The aim is to find which of 11 crystals of space group P-6m2 has a transverse speed of sound of 4.29 km/s, within 0.10 km/s. The transverse speed of sound is calculated with PBEsol in CP2K, one candidate at a time. Earlier calculations give the mean nearest-neighbour distance of each candidate, as listed in the following table.

| candidate | mean nearest-neighbour distance (Å) |
|---|---|
| In3IBr2 | 3.2815 |
| Tl3IBr2 | 3.3204 |
| LaScO3 | 2.2159 |
| TaNbN2 | 2.1913 |
| K3IBr2 | 3.3462 |
| CaScGeH | 2.3811 |
| SrAlSn | 2.9729 |
| RhRu3 | 2.6342 |
| W2SiGe | 2.5232 |
| LaLuO3 | 2.2914 |
| TiMo2N3 | 2.1439 |

In earlier results for crystals of space group P-6m2, those with a larger mean nearest-neighbour distance mostly had a lower transverse speed of sound. The search relies on this trend when choosing candidates. The first candidate is SrAlSn, whose transverse speed of sound comes out as 2.39 km/s. The result lies below the target, so the search turns to LaLuO3, whose mean nearest-neighbour distance of 2.2914 Å is smaller. Its calculated value is 2.57 km/s. Since the result is below the target, a crystal with a smaller mean nearest-neighbour distance is chosen next. This is TiMo2N3, whose mean nearest-neighbour distance is 2.1439 Å, and its result is 5.18 km/s. A straight line fitted to the previous two results reaches the target at a mean nearest-neighbour distance of about 2.1942 Å. Of those not yet calculated, TaNbN2 (2.1913 Å) comes nearest and yields 4.26 km/s. This crystal meets the target of 4.29 km/s within the tolerance, and the search ends after four runs.